This part of the data set asks which of 10 crystals that contain arsenic has a band gap of 0.165 eV, within 0.040 eV. The band gap is calculated for one candidate at a time with r2SCAN in VASP 6.6.1.

Below, the candidates are listed with their mean atomic mass, which did not need to be calculated for the search.

```json
[
  {"candidate": "BaZnAsF", "structure": "P4/nmm", "mean atomic mass (u)": 74.2},
  {"candidate": "RbHg2AsSe", "structure": "I-4m2", "mean atomic mass (u)": 128.1},
  {"candidate": "Al4SbAs3", "structure": "P3m1", "mean atomic mass (u)": 56.8},
  {"candidate": "Cu2As", "structure": "P4/nmm", "mean atomic mass (u)": 67.3},
  {"candidate": "RuSbAs", "structure": "Pmn2_1", "mean atomic mass (u)": 99.3},
  {"candidate": "Al2GaBAs4", "structure": "Cm", "mean atomic mass (u)": 54.3},
  {"candidate": "TiCoAs", "structure": "half-Heusler", "mean atomic mass (u)": 60.6},
  {"candidate": "InAsO4", "structure": "Cmmm", "mean atomic mass (u)": 42.3},
  {"candidate": "AsTe", "structure": "zinc blende", "mean atomic mass (u)": 101.3},
  {"candidate": "SrPd2AsP", "structure": "I4mm", "mean atomic mass (u)": 81.3}
]
```

Among crystals that contain arsenic, earlier results suggest that the band gap mostly falls as the mean atomic mass rises. The search uses this to choose the next candidate.

Al2GaBAs4 is calculated first, with a result of 0.543 eV. To bring the result down, the search picks a crystal with a higher mean atomic mass: BaZnAsF (74.2 u). It gives 0.581 eV. Contrary to the rule of thumb, BaZnAsF moved the result away from the target. The mean atomic mass alone does not decide the outcome, and the search goes on. To bring the result down, the search picks a crystal with a higher mean atomic mass: RuSbAs (99.3 u). It gives 0.175 eV. The search stops here, since this crystal is the one that was looked for.